The search covers 10 crystals of three elements, looking for one with a maximum zone-centre phonon frequency without LO shift of 264 cm⁻¹, within 10 cm⁻¹. Each candidate is calculated separately with PET-OMat-S in UPET 0.3.1. From earlier calculations, the mean nearest-neighbour distance of each candidate is already known:

| candidate | mean nearest-neighbour distance (Å) |
|---|---|
| TlIr2Si2 (P-3m1) | 2.4219 |
| Pt6Si2Pb (P-6) | 2.5317 |
| Fe2PI (P-6m2) | 2.4142 |
| Co4NiPd3 (Amm2) | 2.5279 |
| Ti2SiGe (P2/m) | 2.6197 |
| CuAuSn2 (Pnnm) | 2.7172 |
| Ni4SiGe3 (Pmn2_1) | 2.3415 |
| Al4As3P (R3m) | 2.4426 |
| MgCoO2 (Pmc2_1) | 1.9908 |
| ScAlB4 (Pmmm) | 1.9749 |

Within crystals of three elements, earlier results link a larger mean nearest-neighbour distance to a lower maximum zone-centre phonon frequency without LO shift in most cases. That link steers the choice.

For Pt6Si2Pb, the first candidate, the result is 356 cm⁻¹.

Since the result is too high, the search turns to Ti2SiGe, whose mean nearest-neighbour distance is larger at 2.6197 Å. Its result is 354 cm⁻¹.

The value is above the target, so the next choice is CuAuSn2, with a larger mean nearest-neighbour distance of 2.7172 Å, and it gives 204 cm⁻¹.

The search ends without a match. Going by the results so far and the rule that steered the search, the crystal sought should have a mean nearest-neighbour distance between 2.6197 Å and 2.7172 Å, yet none of the untried candidates falls in that range. The closest result came from CuAuSn2, at 204 cm⁻¹.